Using MS2 in VASP, the strain along [001] under uniaxial stress was adjusted from run to run to bring the effective hole mass of SbNO (I2_12_12_1) to 3.61 mₑ, within 0.03 mₑ. Structures were taken as relaxed with HSE06 prior to the calculations reported here. The available settings are limited to -4.5, -3, -1.5 and 0 %.

At 0 %, the starting point, the result is 4.16 mₑ. The first run used a setting at one end of the available range, and its value was too high. Only settings on one side therefore remain, and the next is -1.5 %, which gives 3.92 mₑ. The last two runs, joined by a straight line, point to about -3.4 %. Taking the nearest available setting, -3 %, gives 3.80 mₑ. On a straight-line estimate the target falls at about -5.4 %, so the next run is at the nearest setting, -4.5 %. It gives 3.61 mₑ. As this is close enough to the target of 3.61 mₑ, no further runs were needed.